Problem: at which share of Y replaced by Al does the lattice parameter b of Y3InN4 (Pmmm) reach 4.8438 Å, within 0.0300 Å? Calculations with revPBE in SIESTA answer this. Only the following settings are available: 0, 33.3, 66.7 and 100 %.

Run one is made at 66.7 % and gives 4.5898 Å. The result lies below the target. To find the direction, a second run is made at 33.3 %: 4.8376 Å. That result is close enough to the target of 4.8438 Å, and the search stops after two runs.